Which of these 14 crystals of four elements has a maximum zone-centre phonon frequency without LO shift of 334.03 cm⁻¹, to within 20.00 cm⁻¹? To find out, we calculate the maximum zone-centre phonon frequency without LO shift for one candidate at a time, using MACE-MPA-0 in MACE. Before we begin, it helps to look at the mean nearest-neighbour distance of each candidate. The values come from earlier calculations and are shown below.

```
candidate	mean nearest-neighbour distance (Å)
Ca2InPO2 (I4/mmm)	2.36
KYSn2O6 (P4/mmm)	2.19
Co2NiSn2S2 (C2/m)	2.32
Ba2RuSnO6 (C2/m)	2.21
La2BeSnO6 (R-3)	2.03
LaTiAl2O6 (P-3m1)	1.94
RbNbNCl (P-6m2)	2.48
Co6PtRuC2 (P4/mmm)	2.03
Lu2GaInO6 (P-3m1)	2.15
Sc2FeGe2Sn4 (I4/mmm)	2.67
Mg4Te2SeS (R3m)	2.62
TaNbMn2Ru4 (R-3m)	2.68
FeCoW2O8 (P2)	1.93
Li2TaAsO6 (R-3)	1.90
```

Let us use what is already known about crystals of four elements. For these crystals, earlier results show that a larger mean nearest-neighbour distance mostly comes with a lower maximum zone-centre phonon frequency without LO shift, and this helps us decide which candidate to try.

The first candidate is La2BeSnO6. Its maximum zone-centre phonon frequency without LO shift comes out as 635.58 cm⁻¹.

The result is above the target. Moving to a larger mean nearest-neighbour distance leads to RbNbNCl, whose mean nearest-neighbour distance is 2.48 Å. The calculation gives 582.15 cm⁻¹.

Since the value exceeds the target, the next candidate should have a larger mean nearest-neighbour distance. The calculation for TaNbMn2Ru4, whose mean nearest-neighbour distance is 2.68 Å, gives 228.14 cm⁻¹.

A straight line through the last two results puts the target at a mean nearest-neighbour distance of about 2.62 Å. Of the candidates left, Mg4Te2SeS comes nearest, with 2.62 Å, and it gives 342.14 cm⁻¹.

This matches the target of 334.03 cm⁻¹, so this crystal is the one we were looking for. The search took four runs.